Using FLEUR with PBEsol, we search for the pressure at which the Fermi velocity of Ti2MnOs (Heusler) equals 4.261 ×10⁵ m/s, allowing 0.006 ×10⁵ m/s. Before the calculations, the structures were relaxed using PBE. Runs can be performed at 0, 1.5, 3, 4.5 and 6 GPa, but not at any intermediate setting.

Starting at 0 GPa, we obtain 4.214 ×10⁵ m/s. Our first choice was an extreme setting, and its result was too low. All remaining candidates therefore lie on one side, and 3 GPa comes next, with a result of 4.277 ×10⁵ m/s. The results at 0 GPa and 3 GPa bracket the target. At 1.5 GPa, between the two, we obtain 4.249 ×10⁵ m/s. We close the search with 1.5 GPa as the best setting, at 4.249 ×10⁵ m/s, though it is outside the tolerance. The target of 4.261 ×10⁵ m/s lies between the results for the neighbours 1.5 GPa and 3 GPa, and a straight line between them meets it at about 2.1 GPa.